Locating the biaxial strain in the (0001) plane at which Si3Ge3N8 (R3) reached the desired in-plane stress

In this section, the biaxial strain in the (0001) plane was sought at which the in-plane stress of Si3Ge3N8 (R3) reached -8.5 GPa to within 0.9 GPa. The runs were made with PET-MAD-S 1.6 in UPET. Calculations could be performed at -1.6, -0.8, +0.8 and +1.6 %, and at these settings alone.

At +0.8 %, the first calculation yielded 4.5 GPa. The current result was too high. As more stretching needs more tensile stress, the setting was moved to -0.8 %, where the value came out at -4.4 GPa. A straight line through the two most recent runs met the target at roughly -1.54 %. Since -1.6 % was the nearest available setting, it was taken next. It gave -9.1 GPa. This result met the target of -8.5 GPa within the tolerance, which ended the search after three runs.